We want to find the biaxial strain in the (0001) plane at which the strain normal to the plane of MgI2 (CdI2 type) reaches 0.42 %, within 0.09 %. To answer this, we run calculations with r2SCAN+rVV10 in VASP. We can only run the calculations at -1.6, -0.8, +0.8 and +1.6 %.

The first run, at +0.8 %, gives -0.46 %.
So far the result is too low. We know that a crystal that is stretched in a plane usually gets thinner across it. This points to -1.6 %, which yields 0.90 %.
A straight line through the last two runs reaches the target at about -0.75 %. The nearest available setting is -0.8 %, which gives 0.46 %.
The search stops here, with three runs in total, because this value matches 0.42 % closely enough.

The following table summarises each run of this search in the order it takes place.

<table>
<tr><th>strain (%)</th><th>normal strain (%)</th></tr>
<tr><td>0.8</td><td>-0.46</td></tr>
<tr><td>-1.6</td><td>0.90</td></tr>
<tr><td>-0.8</td><td>0.46</td></tr>
</table>